Which of 13 crystals with the zinc-blende structure has a band gap within 0.20 eV of 4.17 eV? Candidates are calculated one by one with LAK in VASP. Before the present calculations, each structure was relaxed with r2SCAN. Each candidate's mean atomic mass is known beforehand and is given in the table below.

```
candidate  mean atomic mass (u)
GaAs                      72.32
ZnS                       48.72
PdGe                      89.53
SiGe                      50.36
BeS                       20.54
CuS                       47.80
InBi                     161.90
InSb                     118.29
ZnTe                      96.49
AlN                       20.49
CuF                       41.27
GaN                       41.87
MgO                       20.15
```

The candidates are crystals with the zinc-blende structure. For such crystals with the zinc-blende structure, earlier results link a higher mean atomic mass with a smaller band gap in most cases. The choice relies on this link. The first candidate is InSb, with a band gap of 0.27 eV. The value falls short of the target, so the search moves to a lower mean atomic mass. BeS, at 20.54 u, gives 4.09 eV. This is within the tolerance. The search ends after two runs with this crystal.